## Which of the crystals of three elements meets a target band gap?

Which of 11 crystals of three elements has a band gap of 3.163 eV, within 0.100 eV? To answer this, the band gap is calculated candidate by candidate at the HSE03 level using VASP. All structures had been optimised with r2SCAN before the present calculations.

Known values of the mean atomic mass for all candidates are summarised as follows.

\begin{tabular}{lrr}
\hline
candidate & structure & mean atomic mass (u) \\
\hline
HfTiO4 & P4/mmm & 48.39 \\
Na2PdI6 & I4/mmm & 101.53 \\
Nb6AlIn & Pm-3 & 87.40 \\
FePdTe2 & P-3m1 & 104.37 \\
BaCu2O2 & I4\_1/amd & 59.28 \\
CdHgAs4 & P222\_1 & 102.11 \\
Ti2GeO6 & C222 & 29.37 \\
Cd8Te5Se3 & Pm & 110.89 \\
K2TiCl6 & Fm-3m & 37.64 \\
In2SbAs & P-4m2 & 106.58 \\
In5Sb3P2 & Imm2 & 100.13 \\
\hline
\end{tabular}

Previous results for crystals of three elements reveal an inverse correlation: those with a higher mean atomic mass mostly exhibit a smaller band gap. This informs the order of evaluation.

The initial calculation, for BaCu2O2, returns a band gap of 2.442 eV. As this falls short of the target, a crystal with a lower mean atomic mass is chosen next: K2TiCl6, with 37.64 u, which gives 3.126 eV. Agreement with 3.163 eV is achieved within the tolerance, identifying this crystal as the one sought.